We look for the share of Lu replaced by Y at which the density of LuNiSb (half-Heusler) reaches 10.0 g/cm³, within 0.1 g/cm³, using PBEsol in the unnamed plane-wave code. Any run has to use one of 0, 25, 50, 75 and 100 %.

At 75 %, the first result is 7.9 g/cm³. That is too low, and one run does not show which way to go, so a second run follows at 25 %. It gives 9.3 g/cm³. Drawing a straight line through the last two points puts the target near 0 %. We run the closest available setting, 0 %, and get 10.0 g/cm³. That is close enough to the target of 10.0 g/cm³, and the search stops here.